The following runs, performed with PBEsol in VASP 6.6.1, seek the share of Sr replaced by Ca that brings the lattice parameter c of SrMg2 (P6_3/mmc) to 9.9887 Å, with a tolerance of 0.0100 Å. Calculations are available only at the following settings: 0, 25, 50, 75 and 100 %.

The initial setting is 75 %, and the corresponding result is 10.0444 Å. The result lies above the target. To establish the direction of the trend, a second run is performed at 50 %, with the result 10.0949 Å. The last step moved the value away from the target, so the next run is made on the other side, at 100 %. It gives 9.9855 Å. This is close enough to the target of 9.9887 Å to satisfy the tolerance. The search therefore ends, having required three runs. If the runs are interpolated, a value of precisely 9.9887 Å corresponds to a setting of approximately 98.6 %.

The table that follows gathers all of the runs described above, in their original order.

```
share replaced (%)    c (Å)
75                  10.0444
50                  10.0949
100                  9.9855
```